The question is which thickness of a film with (100) faces gives Cr2AlB2 (Cmmm) a net spin moment per atom of 0.265 μB, with a tolerance of 0.010 μB. Runs with PBEsol in Quantum ESPRESSO settle it. Our calculations admit no settings other than 4.4, 5.8, 7.3 and 8.7 Å.

We begin at 4.4 Å and obtain 0.466 μB.

With the first run at the outermost setting and its value too high, all remaining settings lie on a single side. The calculation therefore continues with 5.8 Å, which yields 0.417 μB.

Still short of the target after a step in the right direction, we go on to 7.3 Å and obtain 0.321 μB.

The previous step moves toward the target but stops short of it. A run further on, at 8.7 Å, returns 0.262 μB.

Here the result reaches the target of 0.265 μB within the tolerance, and the search ends.